At which biaxial strain in the (0001) plane does the mean nearest-neighbour distance of TiCrN2 (P-3m1) come to 2.0602 Å, within 0.0008 Å? We run PBEsol calculations in VASP 6.6.1 to find out. At present the workflow accepts just the settings -1, -0.5, 0, +0.5 and +1 %.

The first run, at −0.5 %, gives 2.0545 Å.

The current value is too low, and stretching a crystal usually moves its atoms apart. The next run therefore uses 0 % and returns 2.0584 Å.

We keep the direction and extend the step to +1 %. The result is 2.0671 Å.

Since the target falls between the values at 0 % and +1 %, the next run is at +0.5 %. It yields 2.0626 Å.

Between 0 % and +0.5 %, which sit next to each other among the available settings, the result crosses 2.0602 Å without either run landing within the tolerance. The search reports 0 % as the closest, at 2.0584 Å. Linear interpolation gives about +0.21 %.